The task: find one of 8 crystals that contain hafnium whose band gap is 6.56 eV, within 0.09 eV. We calculate candidates one by one with r2SCANh in VASP. The crystal structures come from an earlier relaxation with PBEsol. Each candidate comes with a known mean atomic mass, listed below.

| candidate | structure | mean atomic mass (u) |
|---|---|---|
| HfSiC2 | R3m | 57.65 |
| Sr2HfPbO6 | P4/m | 65.69 |
| HfSi2O6 | C2 | 36.74 |
| ZrHf2TiO8 | I-4 | 52.01 |
| Sr2ZrHfO6 | Fm-3m | 54.09 |
| HfTiPb2O6 | Amm2 | 73.68 |
| BaSrHfTiO6 | I-4 | 54.73 |
| KLaHfTiO6 | Pmm2 | 50.04 |

We draw on earlier results for crystals that contain hafnium. In these, a higher mean atomic mass mostly means a smaller band gap. That steers the choice.

Sr2ZrHfO6 goes first. It gives 4.95 eV. The value falls short. We choose HfSi2O6, whose mean atomic mass of 36.74 u is lower. The calculation yields 6.59 eV. So this crystal is the one we want. The search ends.